## Search among crystals that contain selenium for a given band gap

13 crystals that contain selenium. Looking for a band gap of 1.028 eV (within 0.100 eV). One calculation per candidate, HSE03 in VASP. Structures were relaxed beforehand with a different method, PBE. Candidates and their mean atomic mass, known in advance:

| candidate | mean atomic mass (u) |
|---|---|
| NaLiNb2Se6 (R3) | 68.96 |
| FeSe (NiAs type) | 67.41 |
| Sn2PbTe2Se (P-3m1) | 129.80 |
| K5NaSe3 (P-62m) | 50.60 |
| Nb2ZnSe6 (P4_2/mnm) | 80.56 |
| Zn2TeSe (R3m) | 84.33 |
| CaLa4HgSe8 (I-4) | 102.01 |
| In2SeS2 (C2) | 74.55 |
| AlAgSeS (Cc) | 61.47 |
| MgCd2Se2S (Imm2) | 73.19 |
| Ag4SeS (Amm2) | 90.42 |
| MgSe (zinc blende) | 51.64 |
| ZnSeO4 (Pnma) | 34.72 |

For crystals that contain selenium, a higher mean atomic mass mostly goes with a smaller band gap. That is from earlier results. We use it to pick the next candidate.

Run 1 is Ag4SeS. Its band gap comes out at 1.222 eV.

The value is too high. With a higher mean atomic mass of 102.01 u, CaLa4HgSe8 is next and gives 1.004 eV.

The crystal we looked for is found. The search ends.